For GaIn3Se4 (P3m1), the biaxial strain in the (11-20) plane that gives an in-plane stress of -0.607 GPa, within 0.060 GPa, is sought with MACE-MPA-0+D3(BJ) calculations in MACE 0.3.16. Runs can be made at -1, -0.5, +0.5 and +1 % and at no other settings.

A first calculation at +0.5 % yields 0.296 GPa.

Because more stretching needs more tensile stress, a value that is too high points to -1 %. That setting gives -0.624 GPa. That meets the target of -0.607 GPa within tolerance. The search stops here, after two runs.